The biaxial strain in the (0001) plane is adjusted until the Fermi velocity of AlAgTe2 (P-3m1) lies within 0.070 ×10⁵ m/s of 3.794 ×10⁵ m/s. Each run uses PBEsol as implemented in FLEUR. Before these calculations, all structures were relaxed with PBE. Only the settings -1.5, 0, +1.5 and +3 % are accessible in the calculations.

Starting at 0 %, the calculation returns 4.905 ×10⁵ m/s.
The value exceeds the target. A second setting, +3 %, is tried to see how the result responds. It gives 3.799 ×10⁵ m/s.
This result lies within the tolerance, so the search ends here.